One at a time, 16 crystals that contain zirconium are examined with MACE-MPA-0 in MACE 0.3.16 to find a crystal whose formation energy comes to −1.7540 eV/atom, within 0.1000 eV/atom.

For each candidate, the mean nearest-neighbour distance is already known from previous calculations:

\begin{tabular}{lr}
\hline
candidate & mean nearest-neighbour distance (Å) \\
\hline
ZrHf2SnO8 (Immm) & 2.098 \\
Zr2HfGeO8 (Pmmm) & 2.035 \\
Zr4N3 (R3m) & 2.285 \\
Zr3Sn (Pm-3n) & 2.881 \\
ZrHf2TiN4 (P2/m) & 2.232 \\
Zr2AlN (P6\_3/mmc) & 2.447 \\
Zr4Al3Ga (Pmmm) & 2.981 \\
Sr2ZrRuO6 (I4/m) & 2.147 \\
Zr2HfN3 (Immm) & 2.268 \\
ZrTa2Si4Ge2 (C2) & 2.634 \\
ZrHfMoSi6 (P2) & 2.585 \\
Zr8O13 (R-3) & 2.094 \\
ZrHfSiC (Pmc2\_1) & 2.308 \\
ZrTiTaV (Pmm2) & 2.760 \\
K2ZrB2O6 (R-3m) & 1.719 \\
ZrHf2SiO8 (Amm2) & 1.918 \\
\hline
\end{tabular}

Among crystals that contain zirconium, previous calculations indicate that a larger mean nearest-neighbour distance usually goes with a higher formation energy. This trend informs which candidate to examine next.

The search starts with Zr4Al3Ga, which gives −0.4654 eV/atom. Too high, then. Moving to a smaller mean nearest-neighbour distance leads to ZrHfMoSi6 (2.585 Å), for which the calculation returns −0.4375 eV/atom. Here the rule of thumb fails: ZrHfMoSi6 moves the result away from the target, showing that the mean nearest-neighbour distance does not tell the whole story. The search carries on. With the value above the target, ZrHf2TiN4 is chosen for its smaller mean nearest-neighbour distance of 2.232 Å. Its result is −1.7686 eV/atom. This is the crystal the search was meant to find, and it took three runs to reach it.